For AlCuAgPt (Pmmm), we look for the biaxial strain in the (001) plane that brings the density to 11.61 g/cm³, within 0.01 g/cm³. Each setting is calculated with LDA, using VASP. The calculations are limited to -1, 0, +1 and +2 %, and no other settings are possible.

A first calculation at 0 % gives 11.79 g/cm³. The value so far is too high. Since stretching a crystal usually lowers its density, the next setting should lie on the side that corrects this, so the next run uses +2 %. It gives 11.61 g/cm³. Since this lies within the tolerance, the setting is accepted and the search ends.